## Screening crystals that contain antimony for a target density

We search 13 crystals that contain antimony for a density of 4.038 g/cm³, within 0.300 g/cm³, running SCAN in VASP on a single candidate at each step. The following table gives the mean atomic mass of the candidates, known before the search.

| candidate | mean atomic mass (u) |
|---|---|
| GaInSbAs (P3m1) | 95.31 |
| Zr2PdSb3 (P-4m2) | 109.02 |
| In4SbP3 (Amm2) | 84.25 |
| Al3Sb2N (P3m1) | 56.41 |
| Zr2CuSb3 (P-4m2) | 101.88 |
| LuPtSb (half-Heusler) | 163.94 |
| K3SbS4 (I-43m) | 45.91 |
| Al4SbAs3 (P-43m) | 56.81 |
| AlIn2Sb3 (I-4m2) | 103.65 |
| InAlSb2 (P3m1) | 96.33 |
| NiAuSnSb (P3m1) | 124.03 |
| ScSb (rock salt) | 83.36 |
| In2SbAs (P-4m2) | 106.58 |

The search draws on earlier results for crystals that contain antimony, which show that a higher mean atomic mass mostly comes with a higher density. The first candidate is AlIn2Sb3, with a density of 5.248 g/cm³. Since the value is too high, the next choice is GaInSbAs, with a lower mean atomic mass of 95.31 u. The calculation returns 5.564 g/cm³. The result for GaInSbAs moves away from the target, against the rule of thumb, so the mean atomic mass does not decide the outcome alone. The search continues. To bring the result down toward the target, we choose a lower mean atomic mass: ScSb with 83.36 u, giving 5.498 g/cm³. This is too high, so the next candidate has a lower mean atomic mass: Al4SbAs3, at 56.81 u. It gives 3.873 g/cm³. The search therefore ends with this crystal as the one sought.